Tuning the band gap of InP (zinc blende) by shear strain between [110] and [001]

Which shear strain between [110] and [001] brings the band gap of InP (zinc blende) to 0.99 eV, within 0.01 eV? G0W0@PBE calculations in ABINIT are made at several settings to find out. Geometries were taken from a prior relaxation with PBE. The available settings are limited to 0, +1.2, +2.4 and +3.6 %.

A first calculation at 0 % yields 1.02 eV. With the extreme setting, the first result was too high. The search therefore continued on the one remaining side with +2.4 %, which gave 0.94 eV. A straight line through the last two runs reaches the target at about +0.9 %. The nearest available setting, +1.2 %, gives 0.99 eV. This meets the target of 0.99 eV within the tolerance, and the search stops after three runs.

The runs described above are collected below in chronological order.

```
strain (%)	band gap (eV)
0	1.02
2.4	0.94
1.2	0.99
```